At which thickness of a film with (110) faces does the electron affinity of MgO (rock salt) reach 3.07 eV, within 0.01 eV? This section answers the question with LDA calculations in VASP 6.6.1. Structural relaxation preceded these calculations and was performed with PBEsol. Calculations are available only at 6, 8.9, 11.9 and 14.9 Å.

The first run, at 11.9 Å, gives 2.85 eV. Since the result is too low and its dependence on the setting is not yet known, a second run follows at 14.9 Å. It yields 2.82 eV. Since the step took the result further from the target, the next run goes the opposite way, to 8.9 Å. The result is 2.93 eV. Moving further in the same direction, to 6 Å, gives 3.07 eV. The result is close enough to 3.07 eV to lie within the tolerance, so the search stops here.